Density of Sc5In2N7 (I4/mmm) versus biaxial strain in the (001) plane: search for a target value

Runs with PBEsol in VASP determine at which biaxial strain in the (001) plane the density of Sc5In2N7 (I4/mmm) comes to 5.810 g/cm³, within 0.008 g/cm³. Runs can be made at -2.25, -1.5, -0.75 and 0 % and at no other settings.

Starting at -0.75 %, the result is 5.694 g/cm³.

The result so far is too low. The search continues on the side indicated by the fact that stretching a crystal usually lowers its density, with -2.25 % giving 5.807 g/cm³. The result is within tolerance, which ends the search after two runs.